This section finds, by PET-MAD-S 1.6 calculations in UPET 0.3.1, the strain along [11-20] under uniaxial stress at which the volume per atom of ScAl2In3N6 (P31m) comes within 0.007 Å³ of 13.472 Å³. Calculations are available only at -2.4, -1.6, -0.8 and 0 %.

An initial calculation at 0 % gives 13.512 Å³.

The result is too high. The next setting, -0.8 %, was taken on the side indicated by the fact that stretching a crystal usually gives it more volume. It gave 13.467 Å³.

This satisfies the tolerance for the target value 13.472 Å³, and the search ends after two runs.